# A crystal with the wanted effective electron mass among crystals of three elements

Goal: among 13 crystals of three elements, find one with an effective electron mass of 0.120 mₑ (tolerance 0.020 mₑ). Each candidate is calculated separately in VASP 6.6.1 at the r2SCAN level. Geometries come from an earlier relaxation with PBE.

Each candidate already has a calculated band gap. These are:

| candidate | structure | band gap (eV) |
|---|---|---|
| LaLuSe3 | P2_1/m | 1.823 |
| InB3N4 | P-6m2 | 0.374 |
| Na2CO3 | P6_3/mmc | 3.799 |
| BiSbS3 | C2 | 1.528 |
| SiCO4 | C222_1 | 7.066 |
| Al4Ga3As7 | R3m | 1.221 |
| YGaO3 | P3m1 | 1.596 |
| Zn3CdSe4 | Amm2 | 1.356 |
| Al4AsP3 | Amm2 | 1.672 |
| LuTaO4 | I4_1md | 3.799 |
| MgGeO2 | P3m1 | 1.648 |
| RbAlO2 | Pna2_1 | 4.442 |
| HfSiO4 | R-3m | 5.321 |

Choice of candidate uses a trend from earlier results: among crystals of three elements, those with a larger band gap mostly have a larger effective electron mass.

1. Starting with YGaO3, the effective electron mass comes out at 0.301 mₑ.
2. Since the value is too high, a crystal with a smaller band gap is chosen next. This is Al4Ga3As7, with 1.221 eV, and it gives 0.085 mₑ.
3. The result is below target. Next comes Zn3CdSe4, whose band gap is larger at 1.356 eV, and it gives 0.111 mₑ.

Match found. The search ends with this crystal.